Selecting one of the crystals that contain nitrogen by its mean nearest-neighbour distance

We search 13 crystals that contain nitrogen for a mean nearest-neighbour distance of 2.282 Å within 0.010 Å. The mean nearest-neighbour distance of each candidate is calculated separately with PET-OMAD-S in UPET. The candidates and their known mean atomic masses are listed below.

```
candidate  structure  mean atomic mass (u)
Al2InN3           Cm                  35.1
Ga2In3N5          Cm                  55.4
Zr3InN4        Pm-3m                  55.6
HfNb7N8         Pmmm                  58.8
YSc2Ga2N5        R3m                  38.8
Hf3C2N          C2/m                  95.6
BaZrN2        P4/nmm                  64.1
TiMoN2           R3m                  43.0
Hf2TiNbN4        R3m                  69.2
Zr4P3N         Pm-3m                  59.0
ScGaInN3      P2_1/m                  45.3
YIn2BN4       I4/mmm                  48.2
YSc2GaN4       I-4m2                  38.1
```

Earlier results are available for crystals that contain nitrogen. They show that the mean nearest-neighbour distance mostly rises with the mean atomic mass, so a higher mean atomic mass points to a larger mean nearest-neighbour distance. This guides the selection.

The first calculation, for Hf2TiNbN4, gives 2.183 Å.

Since the value is too low, Hf3C2N is taken next for its higher mean atomic mass of 95.6 u. The result is 2.275 Å.

The result agrees with the target of 2.282 Å within the tolerance. This crystal is the one looked for.